We search 8 films that contain sulfur for an ionisation energy of 5.104 eV, allowing a tolerance of 0.040 eV. Each candidate is treated individually with GPAW at the PBE level. Earlier calculations provide the mean nearest-neighbour distance for every candidate, as summarised in the following table.

```
candidate         crystal structure    film  mean nearest-neighbour distance (Å)
CdS(10-10)                 wurtzite   3.6 Å                               2.4701
ZnHg2SeS2(11-20)               P3m1   8.3 Å                               2.4493
ZnCd2SeS2(11-20)               P3m1   8.3 Å                               2.4376
Ge3TeSeS(010)                    Cm   6.0 Å                               2.4835
SnS(010)                       Pnma   8.1 Å                               2.5611
Pb5TeS4(010)                   C2/m   6.5 Å                               2.7652
MgZn2CdS4(11-20)               P3m1   6.0 Å                               2.3407
Na2SO4(001)                    Fddd  15.6 Å                               1.7469
```

For films that contain sulfur, prior data suggest that the mean nearest-neighbour distance and the ionisation energy move in opposite directions: a larger mean nearest-neighbour distance mostly coincides with a lower ionisation energy. This relation is used to guide the search.

The initial candidate, Na2SO4(001), returns an ionisation energy of 6.973 eV. This result is too high, so a crystal with a larger mean nearest-neighbour distance is chosen next: ZnHg2SeS2(11-20), with a mean nearest-neighbour distance of 2.4493 Å. It gives 5.723 eV. The value lies above the target. The next candidate, Pb5TeS4(010), has a larger mean nearest-neighbour distance of 2.7652 Å and gives 4.458 eV. From a straight line through the last two results, a mean nearest-neighbour distance of about 2.6039 Å is expected to meet the target. The remaining candidate nearest to this is SnS(010), at 2.5611 Å, giving 5.095 eV. This crystal is therefore the one sought, and the search ends after four runs.